**Search among crystals that contain indium for a target transverse speed of sound**

The aim was to find, among 12 crystals that contain indium, one whose transverse speed of sound is 1.05 km/s to within 0.06 km/s. I used PBEsol in the unnamed code and calculated one candidate at a time. I start from the volumes per atom obtained in earlier calculations, which the table below gives for each candidate.

| candidate | volume per atom (Å³) |
|---|---|
| InNi6Sn (P-6m2) | 12.4 |
| ScAl2In3N6 (Cm) | 13.5 |
| Ca2In2O5 (Pmm2) | 15.4 |
| AlInCu2O4 (C2/m) | 11.8 |
| GaIn3Sb2P2 (R3m) | 28.3 |
| Cs2InCuO2 (C2/m) | 30.3 |
| InCuPd2 (P3m1) | 15.5 |
| Mg2InCuS4 (I-42m) | 21.6 |
| MnGaInTe4 (I-4) | 31.5 |
| In2Ni6C (Fm-3m) | 11.7 |
| In4CoPd (P4/mmm) | 20.2 |
| In5AsP4 (I-4) | 25.9 |

For crystals that contain indium, earlier results indicate that a larger volume per atom mostly goes with a smaller value of transverse speed of sound, and I chose the candidates with this in mind.

For the first candidate, In4CoPd, the transverse speed of sound is 1.97 km/s.

The result lies above the target, so the next candidate was Cs2InCuO2, with a larger volume per atom of 30.3 Å³. Its result is 1.08 km/s.

This is the crystal sought, with a value that matches 1.05 km/s within the tolerance.